Let's find which biaxial strain in the (010) plane brings the volume per atom of Si3Ge3N8 (Cc) to 12.027 Å³, within 0.020 Å³. The calculations use PBE in the unnamed code. The set of possible runs is limited to 0, +1, +2 and +3 %.

Starting at 0 %, the result is 11.706 Å³.

The current value is too low. It is known that stretching a crystal usually gives it more volume. Following that, the next setting is +1 %, with a result of 11.859 Å³.

If we draw a straight line through the last two runs, it reaches the target at about +2.1 %. The nearest setting we can use is +2 %, and that gives 12.014 Å³.

This result is within the tolerance, which ends the search.